For Al3AsP2 (P3m1), the density depends on the pressure. Using PBEsol in Quantum ESPRESSO 7.5, we search for the pressure that gives 2.946 g/cm³, within 0.010 g/cm³. Consider only 0, 1, 2 and 4 GPa, since runs at any other setting are not possible here.

Start with 0 GPa. The result is 2.841 g/cm³. The current result is too low. It is known that pressure raises the density. The search therefore moves to 1 GPa, which gives 2.875 g/cm³. A straight line through the last two runs reaches the target at about 3.1 GPa. The nearest available setting is 4 GPa, which gives 2.970 g/cm³. Between 1 GPa and 4 GPa the value passes the target, so the next setting is 2 GPa. The result is 2.908 g/cm³. The settings 2 GPa and 4 GPa are neighbours, and the target 2.946 g/cm³ lies between their results, but neither result is within the tolerance. The closer of the two is 4 GPa, with 2.970 g/cm³. Linear interpolation between the two results reaches the target at about 3.2 GPa.